### Finding a crystal with a given Debye temperature among crystals that contain platinum

Which of 9 crystals that contain platinum has a Debye temperature of 306 K, within 3 K? To answer this, the Debye temperature was calculated for one candidate at a time with EAM in LAMMPS 22 Jul 2025. Below, the candidates are listed together with their mean atomic mass, which is known beforehand.

| candidate | mean atomic mass (u) |
|---|---|
| FeCoNi2Pt4 (Pmmm) | 127 |
| Fe3Ni7PdPt (Pmmm) | 73 |
| Co5Ni4Pt (P3m1) | 72 |
| NiCu2Pt (P4/mmm) | 95 |
| Pt4W (I4/m) | 193 |
| Co3Pd3Pt2 (P4mm) | 111 |
| CoNiPd2Pt2 (P4mm) | 120 |
| Fe2Co3Ni2Pt7 (P4mm) | 127 |
| Co2NiCu4Pt (P4mm) | 78 |

For crystals that contain platinum, earlier results indicate that the Debye temperature is mostly lower where the mean atomic mass is higher. This relation was used to choose candidates.

First in line is Fe3Ni7PdPt, yielding 334 K.

The value lies above the target. The search therefore moves to NiCu2Pt, whose mean atomic mass of 95 u is higher, and obtains 308 K.

This crystal is therefore the one sought, and the search ends here.